Which share of O replaced by S gives AlWO4 (Cmmm) a lattice parameter c of 3.27 Å, within 0.03 Å? We find out by calculation with r2SCAN in the unnamed code. Only the settings 0, 12.5, 62.5, 87.5 and 100 % are open to us.

We begin at 0 %. The result is 2.82 Å. The first run used an extreme setting. Its value is too low. Only settings on one side remain. The next run uses 12.5 %. It gives 2.93 Å. A linear estimate from the last two runs points to about 51 %. The closest setting we can use is 62.5 %. The result there is 3.14 Å. We moved in the right direction, but too little. The next setting, 100 %, goes further. The result is 3.43 Å. Fitting a straight line to the last two runs gives about 79 %. So the next run is at 87.5 %. It gives 3.29 Å. This meets the target within the tolerance. The search took five runs.

Here is the full list of runs, in the order in which they were made.

<table>
<tr><th>share replaced (%)</th><th>c (Å)</th></tr>
<tr><td>0</td><td>2.82</td></tr>
<tr><td>12.5</td><td>2.93</td></tr>
<tr><td>62.5</td><td>3.14</td></tr>
<tr><td>100</td><td>3.43</td></tr>
<tr><td>87.5</td><td>3.29</td></tr>
</table>